Here the question is which of 9 crystals that contain germanium reaches an effective hole mass of 0.741 mₑ, within 0.090 mₑ. We answer it by calculating one candidate after another with PBE in CP2K. For each candidate, earlier calculations already provide the band gap. The following table summarises these values.

| candidate | band gap (eV) |
|---|---|
| MgCdGe2O6 (R3) | 2.0 |
| Si2Ge3PbN8 (Pm) | 1.4 |
| SiGeSn2O8 (C2) | 2.5 |
| NaLi3Ge8N12 (Cm) | 2.5 |
| Ge3Sn3N8 (Imm2) | 0.3 |
| Ge3Sn3N8 (C2) | 0.4 |
| SiGeSnN4 (P2_1/m) | 1.6 |
| SiGe2Pb3C6 (P31m) | 0.7 |
| Si2GeCO8 (P3) | 3.9 |

Earlier results indicate that, within crystals that contain germanium, the effective hole mass is mostly larger where the band gap is larger. This trend guides the selection. The search starts with NaLi3Ge8N12, whose effective hole mass comes out at 2.946 mₑ. To bring the result down, the next candidate is Ge3Sn3N8 (C2), whose band gap of 0.4 eV is smaller. It gives 1.602 mₑ. The value lies above the target, and Ge3Sn3N8 (Imm2), with a smaller band gap of 0.3 eV, comes next. The calculation yields 0.791 mₑ. This crystal fits the target of 0.741 mₑ, and the search concludes after three runs in total.